## A search of crystals of space group Cm for a specified transverse speed of sound

We screen 10 crystals of space group Cm for a transverse speed of sound of 3.100 km/s, allowing 0.050 km/s, with sequential SevenNet-l3i5+D3(BJ) calculations in SevenNet 0.13.0. The table below lists the mean atomic mass, which we know in advance for all candidates.

```
candidate	mean atomic mass (u)
MgZn4CdTe6	96.99
Y2HfTiO7	46.92
AlInSe3	75.74
AlInO3	37.96
Sc3AlInN5	34.67
GaIn5As6	91.11
Sc2TaNbO8	40.98
Al2GaInSbAs3	73.13
SnSiO3	38.96
AlInS3	47.60
```

The choice of candidates follows a trend seen in earlier results for crystals of space group Cm. In these, a higher mean atomic mass usually comes with a lower transverse speed of sound.

Our first calculation, for AlInS3, gives 2.607 km/s.

A lower mean atomic mass should raise the result, so we calculate Sc3AlInN5, with 34.67 u, and find 4.742 km/s.

From a straight line through the two most recent results, the target corresponds to a mean atomic mass of about 44.61 u. The closest remaining crystal is Y2HfTiO7 (46.92 u), with a result of 2.582 km/s.

A straight line through the last two results puts the target at a mean atomic mass of about 43.98 u. Of the remaining candidates, Sc2TaNbO8 comes closest (40.98 u) and gives 3.135 km/s.

With this result inside the tolerance, the search identifies this crystal and concludes after four runs.